Looking for the pressure that puts the mean nearest-neighbour distance of Ti3CrCN3 (Cm) at 2.052 Å to within 0.001 Å, using SevenNet-l3i5 calculations in SevenNet. The available settings are limited to 0, 1.5, 3, 4.5 and 6 GPa, and the answer must be sought among these.

First run at 0 GPa: 2.063 Å. With the value too high and knowing that pressure usually brings the atoms closer together, we step over to 3 GPa. That run gives 2.058 Å. From a straight line through the two latest results, the target should be near 6.6 GPa. At 6 GPa, the closest option, the result is 2.052 Å. This falls within the tolerance of the target, and the search ends after three runs.